The aim is to find, among 11 crystals of the Cu3Au type, one whose maximum zone-centre phonon frequency without LO shift is 153 cm⁻¹ within 4 cm⁻¹. Candidates are done one at a time, with PBEsol in the unnamed plane-wave code. For each candidate, the volume per atom is already known from earlier calculations. The values follow.

| candidate | volume per atom (Å³) |
|---|---|
| Ta3Ag | 17.341 |
| CuAg3 | 15.399 |
| FePt3 | 14.348 |
| Cu3Pt | 12.324 |
| Fe3Pd | 12.363 |
| Co3Pt | 11.748 |
| SrSn3 | 27.317 |
| NiPd3 | 13.635 |
| InAg3 | 17.717 |
| Ni3Pt | 11.670 |
| TiIr3 | 14.079 |

Among crystals of the Cu3Au type, those with a larger volume per atom mostly have a lower maximum zone-centre phonon frequency without LO shift. Earlier results show this. The search uses it.

The search starts with TiIr3, whose maximum zone-centre phonon frequency without LO shift is 217 cm⁻¹. The value is too high. So the next pick is InAg3, whose volume per atom is larger, at 17.717 Å³. It gives 158 cm⁻¹. The result is above the target, so a crystal with a larger volume per atom comes next. This is SrSn3, with 27.317 Å³. Its result is 152 cm⁻¹. This crystal meets the target of 153 cm⁻¹. The search stops here.